**Solution: picking one of the crystals of three elements with a set minimum direct gap**

Question: which of the 11 crystals of three elements reaches a minimum direct gap of 1.91 eV, within 0.20 eV? It is answered by calculating one candidate at a time with HSE06+D3(BJ) in the unnamed code. All structures come from an earlier relaxation with PBE, a different method.

Each candidate's mean atomic mass is listed here:

| candidate | mean atomic mass (u) |
|---|---|
| NaNbO3 (R-3) | 32.8 |
| BaZrS3 (P6_3/mmc) | 64.9 |
| Si6GeC7 (R3m) | 23.2 |
| AlAgO2 (R-3m) | 41.7 |
| Ti2Si3C5 (P3m1) | 24.0 |
| Hf2Si3C5 (P3m1) | 50.1 |
| Si4GeC5 (P3m1) | 24.5 |
| ZnCdTe2 (R3m) | 108.2 |
| GaInO3 (P6_3/mmc) | 46.5 |
| Mg4As2O9 (P-3c1) | 26.1 |
| Na4LiF5 (I4/mmm) | 19.4 |

Guide for the choice: in earlier results for crystals of three elements, the minimum direct gap is mostly smaller where the mean atomic mass is higher.

The search begins with Si6GeC7, which gives 4.10 eV.

Too high. Next is Hf2Si3C5, chosen for its higher mean atomic mass of 50.1 u, and it gives 1.78 eV.

Match found. The search is complete after two runs.